# Pressure needed for TiWO5 (I4mm) to reach a target mean nearest-neighbour distance

The objective was a mean nearest-neighbour distance of 1.800 Å (tolerance 0.002 Å) for TiWO5 (I4mm), adjusted through the pressure. Runs were done in UPET with PET-OMAD-S. No runs could be made outside the settings 0, 4, 8, 12 and 16 GPa.

The search started at 0 GPa, which gave 1.849 Å. The last result was too high. The next setting, 4 GPa, was chosen on the side indicated by the fact that pressure usually brings the atoms closer together. It gave 1.834 Å.

The last two runs, joined by a straight line, indicated about 13.1 GPa. At 12 GPa, the closest available, the result was 1.809 Å. By linear estimate from the two latest runs, the target lay near 14.9 GPa. The next run used 16 GPa and gave 1.800 Å. That value lay within the tolerance, and the search was closed.

The runs described above are listed below in the order in which they were carried out.

| pressure (GPa) | mean nearest-neighbour distance (Å) |
|---|---|
| 0 | 1.849 |
| 4 | 1.834 |
| 12 | 1.809 |
| 16 | 1.800 |